Finding the share of O replaced by S that gives La2TeO2 (I4/mmm) a chosen density

At what share of O replaced by S does the density of La2TeO2 (I4/mmm) come to 5.9 g/cm³, within 0.1 g/cm³? I answered this with PBEsol calculations in Quantum ESPRESSO. In practice, runs were possible at the following settings and no others: 0, 25, 50, 75 and 100 %.

The first run, at 25 %, gives 6.3 g/cm³. The result is too high, and a second point is needed to know which way to go. At 0 % the value is 6.7 g/cm³. The last two runs, joined by a straight line, point to about 50 %. At 50 %, the closest setting to that, the value is 5.9 g/cm³. This is close enough to 5.9 g/cm³ to meet the tolerance, and so the search ended.